The task is to find, among 11 crystals of space group Pmmn, one whose Young's modulus is 93.4 GPa to within 10.0 GPa. Each candidate is calculated in turn with PET-OMat-S in UPET. Earlier calculations give the mean nearest-neighbour distance of each candidate, listed in the table below.

| candidate | mean nearest-neighbour distance (Å) |
|---|---|
| TiTaSiGe | 2.5779 |
| CoCu2Sn | 2.5837 |
| Cu3Ag | 2.5809 |
| InAs | 2.8958 |
| Mn3Fe3Ge2 | 2.4583 |
| SrLaPd4Ge4 | 2.7054 |
| VNi4Mo | 2.5265 |
| NiIr | 2.5205 |
| CoCu | 2.4560 |
| Ni3Ru | 2.5304 |
| ZrTiC2 | 2.2231 |

Among crystals of space group Pmmn, a larger mean nearest-neighbour distance mostly goes with a lower Young's modulus, according to earlier results. This helps us choose the next candidate.

1. Our first choice is CoCu, which gives 178.9 GPa.
2. Since the value is too high, we look for a larger mean nearest-neighbour distance. CoCu2Sn, at 2.5837 Å, gives 99.0 GPa.

Since this crystal meets the target, the search is finished after two runs.